### Search over biaxial strain in the (001) plane for a target volume per atom in GeC7 (P-43m)

This record follows a search for the biaxial strain in the (001) plane that brings the volume per atom of GeC7 (P-43m) to 7.10 Å³, within 0.01 Å³. All runs used r2SCAN in the unnamed plane-wave code. Keep in mind that runs exist for -1, -0.5, 0, +0.5 and +1 % only.

At 0 %, the first run gives 7.14 Å³. We know that stretching a crystal usually gives it more volume. With the value too high, the next run uses -1 % and gives 7.03 Å³. Drawing a straight line through the last two results, we expect the target at about -0.36 %. The run at -0.5 %, the nearest setting we can use, gives 7.08 Å³. The closest result is 7.08 Å³, obtained with -0.5 %. That setting and its neighbour form the pair -0.5 % and 0 %, whose results bracket 7.10 Å³ without either falling within the tolerance. A straight line between them meets the target at approximately -0.33 %.